The task is to find, among 12 crystals of space group Cm, one with a band gap of 3.4 eV ± 0.2 eV. Candidates are calculated one by one with PBEsol0 in the unnamed code. All calculations start from structures relaxed with PBEsol.

The mean atomic mass of each candidate is already known:

```json
[
  {"candidate": "TaVO5", "mean atomic mass (u)": 44.56},
  {"candidate": "HfTiPb2N4", "mean atomic mass (u)": 87.10},
  {"candidate": "GaInN2", "mean atomic mass (u)": 53.14},
  {"candidate": "ZnCd2HgSe4", "mean atomic mass (u)": 100.83},
  {"candidate": "LuGaO3", "mean atomic mass (u)": 58.54},
  {"candidate": "InAlN2", "mean atomic mass (u)": 42.45},
  {"candidate": "ScInN2", "mean atomic mass (u)": 46.95},
  {"candidate": "Sc2AlGaSiO8", "mean atomic mass (u)": 26.36},
  {"candidate": "ScGaO3", "mean atomic mass (u)": 32.54},
  {"candidate": "LuScGa2O6", "mean atomic mass (u)": 45.54},
  {"candidate": "In3Ag5O4", "mean atomic mass (u)": 78.98},
  {"candidate": "In4I2BrCl", "mean atomic mass (u)": 103.55}
]
```

Earlier results for crystals of space group Cm show that a higher mean atomic mass mostly goes with a smaller band gap. This guides the choice among the candidates.

The search starts with GaInN2, whose band gap is 2.2 eV. The value is too low. So the next pick is ScGaO3, whose mean atomic mass is lower, at 32.54 u. It gives 5.4 eV. A straight line through the last two results puts the target at a mean atomic mass of about 45.41 u. Of the candidates left, LuScGa2O6 is closest, at 45.54 u. It gives 4.9 eV. Since this exceeds the target, the search moves to a higher mean atomic mass. ScInN2 has 46.95 u and gives 3.4 eV. This is the crystal sought. The search took four runs.